Finding the biaxial strain in the (0001) plane that gives C (P6_3/mmc) the wanted volume per atom

The goal is to find the biaxial strain in the (0001) plane at which the volume per atom for C (P6_3/mmc) comes to 5.675 Å³, within 0.020 Å³. I ran LCBOP calculations in LAMMPS at several settings. The calculations can only be done at -2, -1, 0, +1 and +2 %. Any answer has to come from that set.

Starting at -2 %, the result is 5.452 Å³. As the value is too low and stretching a crystal usually gives it more volume, the search shifts to -1 %. That run gave 5.564 Å³.

A straight line through the last two runs hits the target at about 0.0 %. The nearest setting available is 0 %, which gives 5.673 Å³. Good enough, as it's inside the tolerance, and the search ends there.